The task is to find a crystal with a static permittivity of 4.1 among 16 crystals that contain silicon. A result within 1.0 counts. We run PBEsol in Quantum ESPRESSO 7.5, one candidate at a time.

The table below lists the band gap for each candidate. These values come from earlier calculations.

| candidate | structure | band gap (eV) |
|---|---|---|
| ZrSiGe4N8 | R3m | 1.8 |
| Si5GeN8 | F-43m | 3.4 |
| TiSiC2 | R3m | 1.2 |
| Si3N4 | I-43d | 4.0 |
| ZnSiN2 | R-3m | 2.2 |
| SiP2O7 | P6_3/m | 6.1 |
| Si2SnC3 | Cmc2_1 | 2.4 |
| SiGeN2O | P2_1 | 3.8 |
| Mg4SiGeO8 | F-43m | 3.9 |
| SiO2 | P3_221 | 5.7 |
| Zn3Si2GeN6 | C2/m | 1.6 |
| SnSiO4 | P2_1/c | 2.1 |
| HfSiGe4N8 | R3m | 1.9 |
| Al2InSi3C3N3 | P31m | 2.9 |
| SiGe | zinc blende | 0.5 |
| MgSiAs2 | Pna2_1 | 1.3 |

Here a rule from crystals that contain silicon helps. As the band gap goes up, the static permittivity mostly goes down in these crystals. We choose accordingly.

1. The first candidate is SiGeN2O. Its static permittivity comes out at 6.9.
2. Above the target, so the next candidate should have a larger band gap. Si3N4, at 4.0 eV, gives 9.5.
3. Against expectation, Si3N4 moved us away from the target. The band gap does not settle everything. We continue the search. Since the value exceeds the target, the next candidate should have a larger band gap. This is SiO2, at 5.7 eV, which yields 4.7.

That does it. SiO2 gives 4.7 and meets the target of 4.1, after three runs.